The question addressed here is at which share of Na replaced by K the mean nearest-neighbour distance of Na6MnCl8 (Fm-3m) reaches 2.8875 Å, within 0.0090 Å. It is answered by PET-OMat-S calculations in UPET. The available runs are restricted to 0, 33.3, 66.7, 83.3 and 100 %, and no intermediate settings can be computed.

The first run, at 83.3 %, gives 2.8407 Å. The value falls short of the target. Since one run does not indicate the direction of change, a second calculation is made at 66.7 %. It gives 2.8367 Å. As the previous step increased the distance from the target, the next run is made at 100 %, on the opposite side, with the result 2.8858 Å. With this result inside the tolerance, the search ends.